For AlNi (CsCl type), the task is to find the pressure at which the longitudinal speed of sound comes to 7.04 km/s, give or take 0.02 km/s. The runs were done with PBEsol in VASP 6.6.1. Keep in mind that we can only run the calculations at 0, 2.5, 5 and 7.5 GPa, so the answer has to be one of those settings.

At 0 GPa, the starting point, the result is 6.78 km/s. Starting at an extreme setting has a useful consequence here: the value was too low, so every remaining candidate lies on the same side. The next run used 2.5 GPa and returned 6.92 km/s. From the last two runs, a linear estimate gives about 4.6 GPa. Taking the nearest available setting, 5 GPa, the result is 7.05 km/s. Since this is within the tolerance, the search is finished, with three runs in total.